Calculations with r2SCAN, run in the unnamed code, were set up to find the strain along [1-100] under uniaxial stress at which the band gap of BaTiO3 (P6_3/mmc) reached 2.260 eV, give or take 0.005 eV. Only a fixed set of settings was available for the simulations: -2, -1, 0, +1 and +2 %.

At 0 %, the starting point, the result was 2.238 eV. The value was below the target, but one run gave no direction, so the next was made at +2 %, giving 2.189 eV. The last two runs, joined by a straight line, pointed to roughly -0.9 %. At -1 %, the closest setting on offer, the result was 2.261 eV. With that, the target of 2.260 eV was met, and the search stopped.